## Which pressure gives the target mean nearest-neighbour distance in CdS (zinc blende)

Aim: find the pressure at which CdS (zinc blende) has a mean nearest-neighbour distance of 2.508 Å, within 0.004 Å. Method: PET-MAD-S 1.6+D3(BJ), run in UPET. The choice is restricted to 0, 2, 4 and 8 GPa.

The search begins at 0 GPa, which gives 2.532 Å.
The value so far is too high. Since pressure usually brings the atoms closer together, the next setting is 4 GPa, on the side this points to. It gives 2.484 Å.
Drawing a straight line through the last two results puts the target near 2.0 GPa. At 2 GPa, the nearest available, the value is 2.506 Å.
This is close enough, and the search ends.